We have 13 films that contain scandium and want one whose ionisation energy is 3.81 eV, give or take 0.10 eV. We calculate the ionisation energy for one candidate after another with PBEsol in SIESTA 5.4.2. We take the crystal structures as relaxed beforehand with r2SCAN, and compute everything here on top of them. From earlier calculations we already have the band gap of each candidate, and we put them in a table.

| candidate | crystal structure | film | band gap (eV) |
|---|---|---|---|
| Sc2AlN3(001) | I4/mmm | 6.5 Å | 0.6 |
| ScInN2(010) | Pmc2_1 | 6.1 Å | 1.3 |
| Sc2AlIn3N6(010) | C2/m | 9.6 Å | 0.4 |
| ScGaN2(11-20) | P3m1 | 6.7 Å | 2.1 |
| Sc3Al2N5(100) | C2/m | 17.6 Å | 0.8 |
| Sc2GeTe4(100) | I-4m2 | 8.7 Å | 0.5 |
| ScInO3(11-20) | P3m1 | 8.4 Å | 2.1 |
| MgScGaO4(11-20) | R3m | 6.6 Å | 3.3 |
| YSc4N5(100) | C2/m | 13.9 Å | 0.3 |
| Sc2O3(0001) | R-3c | 9.6 Å | 4.1 |
| YSc2AlInN5(010) | Imm2 | 4.6 Å | 1.1 |
| YSc5N6(010) | Cmmm | 6.8 Å | 0.2 |
| ScAl2GaO6(10-10) | P-3m1 | 8.2 Å | 2.5 |

Here the band gap helps us. For films that contain scandium, earlier results show that a larger band gap mostly means a higher ionisation energy, so we pick candidates accordingly. We try ScAl2GaO6(10-10) first and find 6.22 eV. That is too high, so we pick a crystal with a smaller band gap: Sc2AlIn3N6(010), at 0.4 eV, which gives 3.80 eV. That matches what we want, so this crystal is our answer.